**Matching a desired effective electron mass across crystals that contain tellurium**

We seek, among 10 crystals that contain tellurium, a crystal whose effective electron mass equals 0.081 mₑ to within 0.007 mₑ, calculating the effective electron mass of each candidate in turn with GPAW 26.7.0 with local orbitals using PBE. The structures had been optimised beforehand with PBEsol, a different method from that of the present calculations.

The band gap of each candidate is known from earlier calculations and is listed in the following table.

| candidate | band gap (eV) |
|---|---|
| NaBiTe2 (R3m) | 0.9 |
| ZnBe2Cd3Te6 (P1) | 1.4 |
| Zn4TeSe3 (Cm) | 1.0 |
| Mg3Zn2CdTe6 (P3m1) | 1.2 |
| Mg4TeSe3 (Cm) | 2.0 |
| Zn3Be2CdTe6 (P1) | 1.8 |
| ZnBeCdTe3 (Cc) | 1.6 |
| Li2Te (antifluorite) | 3.3 |
| ZnCdTe2 (P3m1) | 0.8 |
| BeTe (zinc blende) | 3.0 |

The choice of candidates was guided by earlier results for crystals that contain tellurium, in which a larger band gap is mostly accompanied by a larger effective electron mass.

1. The search starts with Zn3Be2CdTe6, for which the calculation gives 0.133 mₑ.
2. Because the last value is too high, ZnBe2Cd3Te6 is chosen next for its smaller band gap of 1.4 eV, yielding 0.118 mₑ.
3. The value lies above the target, which points to a candidate whose band gap is smaller. For Zn4TeSe3, with 1.0 eV, the result is 0.102 mₑ.
4. As the result exceeds the target, the search turns to a crystal with a smaller band gap, namely ZnCdTe2 (0.8 eV), and obtains 0.081 mₑ.

After four runs, ZnCdTe2 is found to meet the target, with 0.081 mₑ.